Goal: find which of 11 crystals of space group P31m has a Debye temperature of 336.6 K, within 10.0 K. We calculate the Debye temperature one candidate at a time with PET-OMAD-S in UPET.

For a start, here is the volume per atom of each candidate from earlier calculations.

```
candidate      volume per atom (Å³)
GaIn5As6                       27.3
Al5BN6                          9.6
GaIn5P6                        24.5
Al2Ga3InSb6                    29.7
Hf3Ti2SiC6                     13.1
Y2Ga3InN6                      14.2
Cd3Hg3TeSe2S3                  27.6
AlGa2In3P6                     22.8
MgZn5Te3S3                     24.1
GaIn5N6                        14.8
CdHg5Te6                       34.6
```

In earlier results for crystals of space group P31m, those with a larger volume per atom mostly showed a lower Debye temperature. So we lean on the volume per atom when choosing.

1. First candidate: CdHg5Te6, with a Debye temperature of 122.5 K.
2. Below target. Next is GaIn5As6, with a smaller volume per atom (27.3 Å³). Result: 236.7 K.
3. The linear estimate points to a volume per atom of about 20.9 Å³. Closest among the rest is AlGa2In3P6, with 22.8 Å³. Result: 334.4 K.

That matches 336.6 K within the tolerance, so this is our crystal.